At which biaxial strain in the (0001) plane does the maximum atomic spin moment of LiFe6Ge3Sn (R3m) come to 1.92 μB, within 0.01 μB? Calculations with PBEsol in SIESTA 5.4.2 answer this. You may choose from -2.4, -1.6, -0.8 and 0 %, and no other settings are possible.

At -2.4 %, the first run gives 1.77 μB. Since the starting setting was an extreme one and its result came out too low, the search can only move in one direction. Trying -1.6 % gives 1.82 μB.

Next, a linear estimate from the last two runs gives about 0.00 %, so the run is made at 0 %. It gives 1.99 μB. The last two runs, joined by a straight line, point to about -0.66 %. At -0.8 %, the nearest setting available, the result is 1.92 μB. With this, the result is within the tolerance and we stop after four runs.